Our task is to find, among 12 films that contain zinc, a crystal with a surface energy of 0.486 J/m², within 0.070 J/m². Each candidate gets its own PBEsol calculation in the unnamed code.

Earlier calculations tell us the mean nearest-neighbour distance of all the candidates. Let us write them down.

| candidate | crystal structure | film | mean nearest-neighbour distance (Å) |
|---|---|---|---|
| BaZnGaPt(11-20) | R3m | 8.8 Å | 2.6840 |
| ZnCd2Hg2S5(010) | Cm | 8.1 Å | 2.3962 |
| Mg3ZnO4(11-20) | R-3m | 6.0 Å | 1.9951 |
| Mg3Zn2O5(110) | I4/mmm | 8.5 Å | 2.0982 |
| ZrZnN2(11-20) | P3m1 | 8.2 Å | 1.9595 |
| ZnInAsSe(11-20) | R3m | 4.2 Å | 2.4361 |
| Mg2Zn2HgSe5(100) | I-4m2 | 4.1 Å | 2.4334 |
| HgZnTe2(110) | I-42d | 11.1 Å | 2.6436 |
| Zn5TeSe2S2(010) | Imm2 | 4.0 Å | 2.3236 |
| ZnS(11-20) | P6_3mc | 9.5 Å | 2.2736 |
| ZnMoN2(11-20) | P6_3/mmc | 4.3 Å | 1.8933 |
| Zn3Ru(100) | I4/mmm | 3.7 Å | 2.4888 |

If we look at earlier results for films that contain zinc, a larger mean nearest-neighbour distance mostly comes with a lower surface energy. We choose the next candidate with that in mind.

Our first calculation, for Mg2Zn2HgSe5(100), gives a surface energy of 0.329 J/m². That lands too low. We choose ZnCd2Hg2S5(010), which has a smaller mean nearest-neighbour distance of 2.3962 Å, and get 0.339 J/m². The result is below the target, so we go for a smaller mean nearest-neighbour distance. With Zn5TeSe2S2(010), at 2.3236 Å, we get 0.337 J/m². The rule of thumb fails for Zn5TeSe2S2(010), whose result moves away from the target. We note that mean nearest-neighbour distance isn't all that counts and keep going. Since we're below the target, we try Mg3Zn2O5(110), with its smaller mean nearest-neighbour distance of 2.0982 Å. It gives 0.895 J/m². Fitting a straight line to the last two results, we land at a mean nearest-neighbour distance of roughly 2.2634 Å. Among those left, ZnS(11-20) is closest with 2.2736 Å, and it gives 0.507 J/m². That is the one we want, so we stop the search after five runs.